### Screening crystals of space group Pmm2 that contain carbon for a chosen minimum optical phonon frequency

The task: among 14 crystals of space group Pmm2 that contain carbon, find one with a minimum optical phonon frequency of 58.49 cm⁻¹, give or take 7.00 cm⁻¹. Each candidate is calculated separately with PET-MAD-S 1.6, using UPET.

From earlier calculations we already know the bulk modulus of every candidate:

| candidate | bulk modulus (GPa) |
|---|---|
| NbMo3C2N2 | 270 |
| TiWCN | 281 |
| ZnGeCS | 106 |
| TaNb3C4 | 258 |
| ZrHf3CN3 | 218 |
| NbV3C2N2 | 280 |
| NbMoCN | 266 |
| Nb4CN3 | 268 |
| Ge5C3 | 133 |
| Si5Ge2C5 | 165 |
| Pb5C3 | 57 |
| Si3GeSnC3 | 151 |
| VWC2 | 276 |
| Sn5C3 | 94 |

To choose the next candidate, we use a trend from earlier results for crystals of space group Pmm2 that contain carbon: where the bulk modulus is higher, the minimum optical phonon frequency is mostly higher too.

We start with Pb5C3, which gives 15.58 cm⁻¹. Being below the target, the result points to a higher bulk modulus. For ZnGeCS (bulk modulus 106 GPa), the calculation gave 132.20 cm⁻¹. From the last two results, a straight line points to a bulk modulus of about 75 GPa. Among those left, Sn5C3 is closest with 94 GPa. The calculation gives 58.88 cm⁻¹. This crystal meets the target, and we have found it after three runs.